**V2W3N5 (P-6m2): the strain along [0001] under uniaxial stress that gives a wanted volume per atom**

Question: which strain along [0001] under uniaxial stress gives V2W3N5 (P-6m2) a volume per atom of 9.677 Å³, to within 0.009 Å³? Runs with UPET at the PET-MAD-S 1.6 level settle it. The calculations are limited to -1.2, 0, +1.2 and +2.4 %.

A first calculation at +1.2 % yields 9.602 Å³.

With the value too low and given that stretching a crystal usually gives it more volume, the search continues at +2.4 %: 9.671 Å³.

That matches 9.677 Å³ within tolerance, so the search stops here, after two runs.